For ZrHfO4 (Pc), the biaxial strain in the (001) plane giving an effective hole mass of 2.14 mₑ, with a tolerance of 0.01 mₑ, was searched for. The calculations were carried out at the PBEsol level using VASP 6.6.1. Runs are available at -1.5, -1, -0.5 and 0 % only.

The search was started at 0 %. The result was 1.92 mₑ. A value below the target was obtained in the first run, which used a setting at one end of the range. The search is therefore continued on the one remaining side, with −0.5 %. The result is 1.96 mₑ. The previous change proved too small. Proceeding in the same direction, a run at −1.5 % was carried out and yielded 2.14 mₑ. The target of 2.14 mₑ is thus met within the tolerance, and the search is ended after three runs.